For BaCaTi2O6 (Pmm2), the task is to find the biaxial strain in the (100) plane at which the minimum direct gap equals 4.7 eV to within 0.1 eV. The runs below are G0W0@r2SCAN calculations done in VASP 6.6.1. For the structure relaxation, HSE06 was used, which is not the method behind the values shown here. You may choose only among -2.4, -1.2, 0, +1.2 and +2.4 %, since no other settings can be run.

We start at 0 %. This gives 4.2 eV. The value is below the target. With only one run, the direction is not yet known, so we try -1.2 % next, which gives 3.9 eV.

Following a straight line through the last two points, the target should lie near +2.0 %. So the next run is at +2.4 %, the closest setting, and gives 4.7 eV. This meets the tolerance, and the search finishes.